Our aim is a volume per atom of 10.47 Å³ for BaHfAl2O6 (R32), within 0.04 Å³, by choosing the pressure. We find the right setting through PBE calculations done with VASP. The settings open to us are limited to 0, 3, 6 and 12 GPa, so only these can be considered.

A first run at 0 GPa gives a value of 11.17 Å³. We know that pressure lowers the volume per atom. With the current value too high, this points to 6 GPa as the next setting, and the run there gives 10.78 Å³. A linear estimate from the last two runs points to about 10.8 GPa. The nearest setting we can use is 12 GPa, and it gives 10.45 Å³. This value is close enough to the target, so the search is finished.